The share of Si replaced by Ti is sought at which the lattice parameter c of SiO2 (P3_221) comes to 6.284 Å (tolerance 0.040 Å). Method: PET-OMAD-S in UPET 0.3.1. Only the settings 0, 33.3, 66.7 and 100 % are available for runs.

A first run at 33.3 % yields 5.705 Å.

Too low, and one run shows no direction, so a second run follows at 100 %: 6.268 Å. This matches 6.284 Å within the tolerance. The search ends after two runs.